Which of 10 films that contain sulfur has an electron affinity of 3.809 eV, within 0.200 eV? We calculate the electron affinity for one candidate at a time with r2SCAN in VASP 6.6.1.

Known values of the band gap from earlier calculations are given for all candidates in the table below.

```
candidate         crystal structure    film  band gap (eV)
ZrSeS(110)                     Imma  10.7 Å            0.9
CsCSN(100)                     Pnma   4.0 Å            5.0
Na4SeS(101)                  P4/mmm   7.7 Å            2.8
K2S(111)               antifluorite  17.2 Å            2.6
MgHg2Te2S(11-20)               P3m1   4.5 Å            2.0
Cd2TeS(11-20)                   R3m   4.4 Å            2.5
CuSbS2(100)                    Pnma  15.0 Å            0.3
ZnCdSeS(11-20)                  R3m  10.0 Å            2.0
HgS(110)                zinc blende  22.9 Å            0.3
ZnGa2S4(101)                  I-42m  18.6 Å            2.3
```

Earlier results for films that contain sulfur show that those with a larger band gap mostly have a smaller electron affinity. This guides the choice of the next candidate.

The search begins with K2S(111), which gives 0.758 eV. The value is too low. CuSbS2(100), with a smaller band gap of 0.3 eV, comes next and gives 4.822 eV. The last two results, joined by a straight line, point to a band gap near 0.9 eV. Running ZrSeS(110), whose band gap of 0.9 eV is the nearest among those left, gives 5.151 eV. With ZrSeS(110) the result got worse, contrary to the rule of thumb. This shows that the band gap is only a rough guide. We continue. We need a lower value and therefore a larger band gap. The next candidate, MgHg2Te2S(11-20) (2.0 eV), yields 3.684 eV. The result matches the target of 3.809 eV, so this is the crystal sought. The search ends after four runs.